For ScGe2SbTe5 (P3m1), we look for the biaxial strain in the (0001) plane giving an in-plane stress of 1.641 GPa, accepting results within 0.200 GPa. The calculations use rev-vdW-DF2 in VASP 6.6.1. The workflow supports runs at the following settings only: -2, -1, +1 and +2 %.

At +1 %, the initial run yields 0.787 GPa. Because more stretching needs more tensile stress and the current value is too low, the workflow selects +2 % as the next setting. It returns 1.518 GPa. With this value inside the tolerance, the workflow finishes.